A search among crystals of space group Fmm2 for a given band gap

Which of 14 crystals of space group Fmm2 has a band gap of 3.85 eV, within 0.10 eV? The band gap is calculated with r2SCAN+rVV10 in VASP 6.6.1, one candidate at a time. For each candidate, the volume per atom is known from earlier calculations:

\begin{tabular}{lr}
\hline
candidate & volume per atom (Å³) \\
\hline
InB2Sb3 & 25.947 \\
InB2As3 & 21.490 \\
BAs & 18.985 \\
AlB2N3 & 9.985 \\
InB2P3 & 19.152 \\
BP & 16.654 \\
NbTl3P2Cl2 & 29.143 \\
BN & 8.882 \\
AlP2N3 & 10.843 \\
NbIn3P2Cl2 & 24.478 \\
InB2N3 & 10.801 \\
NbAg3P2Cl2 & 20.813 \\
GaB2N3 & 10.183 \\
GaN & 12.982 \\
\hline
\end{tabular}

Earlier results show a trend for crystals of space group Fmm2. Those whose volume per atom is larger mostly have a smaller band gap, and this guides the selection.

1. The search begins with BAs, which gives 0.26 eV.
2. Since the value is below the target, the next candidate has a smaller volume per atom: BN at 8.882 Å³, giving 3.88 eV.

This is the crystal the search was looking for.